**Finding the pressure that gives K2S (antifluorite) a specified mean nearest-neighbour distance**

This problem asks for the pressure that brings the mean nearest-neighbour distance of K2S (antifluorite) to 3.07 Å, within 0.01 Å. Each run is a PBE+D3 calculation in SIESTA. The settings for which runs can be made are limited to 0, 2, 4, 6 and 8 GPa. Values between or beyond these cannot be calculated.

Starting at 0 GPa, the calculation gives 3.20 Å. It is known that pressure usually brings the atoms closer together. As the value so far is too high, the next setting lies on the side this indicates, and the run at 2 GPa gives 3.11 Å.

The change was in the right direction but too small. Moving further, to 6 GPa, gives 3.00 Å. A linear estimate from the last two results places the target at about 3.5 GPa. The closest setting available, 4 GPa, gives 3.05 Å. The target of 3.07 Å lies between the results for 2 GPa and 4 GPa, which are neighbouring settings, but neither result is within the tolerance. The closer of the two is 4 GPa, with 3.05 Å. A straight line between the two results reaches the target at about 3.3 GPa.

For reference, all runs are collected in the following table in the sequence in which they were made.

| pressure (GPa) | mean nearest-neighbour distance (Å) |
|---|---|
| 0 | 3.20 |
| 2 | 3.11 |
| 6 | 3.00 |
| 4 | 3.05 |